## Which of the crystals of space group P-4m2 has the wanted band gap

We're looking among 8 crystals of space group P-4m2 for one with a band gap of 0.886 eV, give or take 0.070 eV. Each candidate is calculated with revPBE in GPAW 26.7.0, one after the other. We took the structures as relaxed with PBE and then ran the calculations on them. Here's the mean atomic mass of each candidate, known before we start.

| candidate | mean atomic mass (u) |
|---|---|
| GaAlSb2 | 85.1 |
| Ga2In4Sb3As3 | 99.1 |
| ZrHfO4 | 55.6 |
| InAlSb2 | 96.3 |
| HfSnO4 | 60.2 |
| Ga4BiP3 | 72.6 |
| InAuSb2 | 138.8 |
| HfTiS4 | 59.1 |

So for crystals of space group P-4m2, the earlier results suggest a rule: when the mean atomic mass is higher, the band gap is mostly smaller. We use that to pick candidates.

1. So we try Ga4BiP3 first, and the band gap is 0.000 eV.
2. Since that's too low, we look for a lower mean atomic mass. For ZrHfO4 the mean atomic mass is 55.6 u, and the result is 4.118 eV.
3. The linear estimate says a mean atomic mass of about 68.9 u. The best match left is HfSnO4, with 60.2 u, and it comes out at 1.843 eV.

Think of it as an interval on the number line, from 60.2 u to 72.6 u. That's where the mean atomic mass ought to be, given the results and the rule behind the search. Every untried candidate lies outside it. The nearest point we actually reached is Ga4BiP3, at 0.000 eV, so the search ends there.